We run LAMMPS 22 Jul 2025 with Tersoff at several values of the share of Si replaced by Ge until the transverse speed of sound of Si (diamond) lies within 0.1 km/s of 3.3 km/s. We restrict the calculations to the settings 0, 25, 50, 75 and 100 %, since the setup admits no others.

Starting at 25 %, we find 4.1 km/s. We are above the target and do not yet know the direction, so we probe 75 %. The result is 3.5 km/s. A straight line through the two latest runs points to about 92 %. The closest available setting, 100 %, returns 3.3 km/s. The result meets the target of 3.3 km/s within the tolerance, so the search stops here.